Target: a surface energy of 1.81 J/m² ± 0.01 J/m² for NiH (rock salt), by adjusting the thickness of a film with (110) faces. Calculations: r2SCAN, VASP 6.6.1. Only the settings 3.9, 6.5, 9.1 and 11.7 Å are available for runs.

Starting at 3.9 Å, the result is 1.90 J/m². 9.1 Å is tried next and gives 1.78 J/m². It was the only direction left, because the first run used an extreme setting and its value was too high.

The runs at 3.9 Å and 9.1 Å lie on either side of the target. A run at 6.5 Å in between gives 1.80 J/m². With this result inside the tolerance, the search is complete.